For BiSb5Te6Se3 (single layer), we search for the strain along a shortest lattice vector under uniaxial stress that brings the electron affinity to 4.33 eV within 0.01 eV. Each run is a PBEsol calculation in VASP 6.6.1. The choice is limited to -1.5, -0.75, 0, +0.75 and +1.5 %. Runs at other settings are not possible.

The search begins at 0 %, with a result of 4.42 eV.

Since the result is too high and the direction is not yet known, a second run follows at +0.75 %, giving 4.47 eV.

The last two points, joined by a straight line, suggest about -1.35 %. We take the nearest available setting, -1.5 %, which gives 4.33 eV.

That is close enough to the target of 4.33 eV, and the search stops after three runs.